### Tuning the ionisation energy of AlGa2SbAs2 (P3m1) by varying the thickness of a film with (11-20) faces

This section finds the thickness of a film with (11-20) faces that gives AlGa2SbAs2 (P3m1) an ionisation energy of 5.217 eV, within 0.020 eV. All runs used PBEsol as implemented in the unnamed code. Only 4.1, 6.2, 8.2 and 10.3 Å are available as settings for the runs.

Starting at 10.3 Å, we obtain 4.869 eV.

Since the first run used an extreme setting and came out too low, the search could only continue in one direction. 6.2 Å was next and gave 4.994 eV.

We went further in the same direction, to 4.1 Å. This gives 5.217 eV.

The search stops here, since the result matches 5.217 eV within the tolerance.

All runs described above are collected in the following table, in order.

| thickness (Å) | ionisation energy (eV) |
|---|---|
| 10.3 | 4.869 |
| 6.2 | 4.994 |
| 4.1 | 5.217 |